The question for GaN (rock salt) is which biaxial strain in the (110) plane gives a strain normal to the plane of -0.3 % within 0.1 %. Runs with PBEsol in ABINIT 10.8.3 settle it. Calculations can be done at -1.5, -0.75, +0.75 and +1.5 % only, which sets the resolution of the answer.

A first run at -1.5 % yields 0.7 %. So far the result is too high. It is known that a crystal that is stretched in a plane usually gets thinner across it. This points to +0.75 % as the next setting, which yields -0.3 %. That meets the target of -0.3 % within the tolerance. The search ends after two runs.